Which of the films with (010) faces that contain sulfur has the required electron affinity

Using PBE in VASP, we calculate the electron affinity of 12 films with (010) faces that contain sulfur one by one until we find a value within 0.06 eV of 3.92 eV.

Previous calculations provide the band gap for every candidate:

```
candidate,crystal structure,film,band gap (eV)
Zn4CdTeS4(010),R3m,8.0 Å,1.7
Zn2CdSe2S(010),Cm,6.1 Å,1.8
ScInS3(010),Cm,7.6 Å,1.5
As2Te2S(010),C2/m,3.9 Å,1.0
BaSeS(010),Cc,9.9 Å,1.2
BiSb3Te4S2(010),Cm,6.3 Å,0.2
Zn2Cd3S5(010),Cm,6.0 Å,1.9
Ge4SnTe4S(010),Cm,6.3 Å,0.7
SnS(010),Pnma,8.1 Å,1.1
La2S2O(010),Pnma,8.2 Å,2.3
ZnCd3Se2S2(010),Cm,6.3 Å,1.7
ZnCdHg2S4(010),Cm,10.3 Å,1.1
```

For films with (010) faces that contain sulfur, previous results indicate that the electron affinity mostly falls as the band gap rises: a larger band gap tends to mean a smaller electron affinity. The choice of candidate follows this trend. Run 1: ZnCdHg2S4(010), giving 4.70 eV. To bring the value down toward the target, we try a larger band gap. Zn4CdTeS4(010), at 1.7 eV, gives 3.86 eV. That result is within the tolerance, so this crystal is the one sought.